Objective: find the strain along [100] under uniaxial stress at which the maximum zone-centre phonon frequency without LO shift of ZrTiCN (P4/mmm) reaches 636 cm⁻¹ within 2 cm⁻¹. Each run is a PBEsol calculation in SIESTA 5.4.2. Runs are available only at the following settings: -1.5, 0, +1.5 and +3 %.

The first run is made at 0 % and gives 616 cm⁻¹. This is below the target. One run does not show in which direction to move, so a second run is made at +3 %. It gives 602 cm⁻¹. The last step went in the wrong direction. The next run is at -1.5 %, on the other side, and gives 635 cm⁻¹. This is within the tolerance, and the search ends.